**A search among films with (001) faces that contain arsenic for a given work function**

The search covers 13 films with (001) faces that contain arsenic. The goal is a work function of 4.11 eV, within 0.05 eV. Each candidate is calculated in turn with PBE in VASP 6.6.1. Earlier calculations provide the mean nearest-neighbour distance of every candidate. The table shows them.

| candidate | crystal structure | film | mean nearest-neighbour distance (Å) |
|---|---|---|---|
| Ni2AsPS2(001) | P2_1 | 16.9 Å | 2.250 |
| Mn2As(001) | P4/nmm | 19.0 Å | 2.463 |
| Rh3Ge2As(001) | – | 10 Å, As at the surface | 2.475 |
| Ga2FeCo3As2(001) | – | 9 Å, Fe at the surface | 2.364 |
| LaAs(001) | rock salt | 9.3 Å | 3.040 |
| BaNi2As2(001) | C2/m | 11.9 Å | 2.516 |
| CoPdAs(001) | Pnma | 10.4 Å | 2.390 |
| CuAsS(001) | Pnma | 5.5 Å | 2.179 |
| LuYAs2(001) | – | 12 Å, Lu at the surface | 2.846 |
| CoNiAs2(001) | Pnnm | 12.7 Å | 2.354 |
| AlIn2As3(001) | – | 8 Å, In at the surface | 2.652 |
| NiAs2(001) | Pa-3 | 8.7 Å | 2.332 |
| Hg2As3I(001) | C2/c | 12.5 Å | 2.601 |

Among films with (001) faces that contain arsenic, those with a larger mean nearest-neighbour distance mostly have a smaller work function. Earlier results show this. The search uses it. The first calculation, for Rh3Ge2As(001), gives 4.89 eV. This is above the target. A candidate with a larger mean nearest-neighbour distance is needed, and LuYAs2(001) (2.846 Å) is chosen. It gives 4.14 eV. This is the crystal sought. The search took two runs.